# Tuning the film height of CrWGe2Te6 (single layer) by biaxial strain in its plane

For CrWGe2Te6 (single layer), we look for the biaxial strain in its plane that gives a film height of 3.243 Å within 0.010 Å, using PET-OMat-S calculations in UPET 0.3.1. The setup permits runs at 0, +1.2, +2.4 and +4.8 %. No intermediate or further settings enter the calculation.

At 0 %, the first calculation yields 3.439 Å. With the first setting at the edge of the range and its value too high, the search has only one direction to go. It proceeds to +2.4 %, which gives 3.339 Å. From a linear estimate through the last two points, the target lies at about +4.7 %. At the nearest setting, +4.8 %, we find 3.237 Å. This is close enough to the target of 3.243 Å, and the protocol ends after three runs.

We collect every run from the steps above in the following table, in the order of execution.

```
strain (%)  height (Å)
0                3.439
2.4              3.339
4.8              3.237
```